**InAs (wurtzite) with the share of In replaced by Ga varied to match a required density**

Using r2SCAN in the unnamed code, we searched for the share of In replaced by Ga at which the density of InAs (wurtzite) equalled 5.53 g/cm³ within 0.01 g/cm³. Calculations were limited to the settings 0, 25, 50, 75 and 100 %.

A first run was made at 75 %. It gave 5.36 g/cm³. The value was too low. Since one run could not tell us the direction, we tried 100 % next and obtained 5.28 g/cm³.

Drawing a straight line through the last two results, we estimated the target at about 22 %. We ran at 25 %, the nearest available setting, and obtained 5.47 g/cm³. According to a straight line through the two latest points, the target lay near 1 %. A run at 0 %, as close to this as possible, gave 5.53 g/cm³. The result was close enough to 5.53 g/cm³, within the tolerance, and the search stopped here.